Determination of the pressure at which SiC2N4 (Pn-3m) attains a given mean nearest-neighbour distance

The question to be answered is at which pressure the mean nearest-neighbour distance of SiC2N4 (Pn-3m) reaches 1.2830 Å, within 0.0006 Å. It is answered by calculations with PBEsol in SIESTA 5.4.2. Calculations can be carried out at the following settings only: 0, 1, 2, 3 and 4 GPa.

First, the calculation is carried out at 0 GPa. The result is 1.2954 Å. The next setting is fixed by the observation that pressure usually brings the atoms closer together. As the present value is too high, the run is made at 2 GPa. It gives 1.2892 Å. Drawing a straight line through the two most recent results places the target at about 4.0 GPa. The calculation is carried out at 4 GPa, the setting closest to this, giving 1.2834 Å. Since this lies within the tolerance, no further run is needed.